Finding the biaxial strain in the (10-10) plane at which GaInO3 (R3c) reaches a set density

I want the biaxial strain in the (10-10) plane at which GaInO3 (R3c) has a density of 6.68 g/cm³, to within 0.01 g/cm³. The runs are MACE-MPA-0 calculations in MACE. My calculations are restricted to -1, 0, +1 and +2 %, so the answer has to come from those runs.

First run at 0 %: 6.76 g/cm³.

The value so far is too high. Since stretching a crystal usually lowers its density, I moved to +2 %, which gives 6.60 g/cm³.

The linear estimate from the last two runs is about +1.0 %. Nearest setting available: +1 %. Result: 6.68 g/cm³.

The result matches the target of 6.68 g/cm³ closely enough, so I end the search.